The aim here is to find the biaxial strain in the (010) plane at which WMo3Te6S2 (Imm2) has a minimum direct gap of 0.44 eV, within 0.01 eV. The calculations use rev-vdW-DF2 in CP2K 2026.2. Before these calculations, all structures had been relaxed with r2SCAN+rVV10. The available runs cover 0, +0.5, +1 and +1.5 %, and nothing in between or beyond.

The search begins at +1 %, with a result of 0.48 eV. Too high so far. To see which way the value moves, we add a run at 0 %, which gives 0.58 eV.

Drawing a straight line through the last two results puts the target near +1.40 %. The nearest setting we can use is +1.5 %, with a result of 0.44 eV. That result is within the tolerance, which ends the search.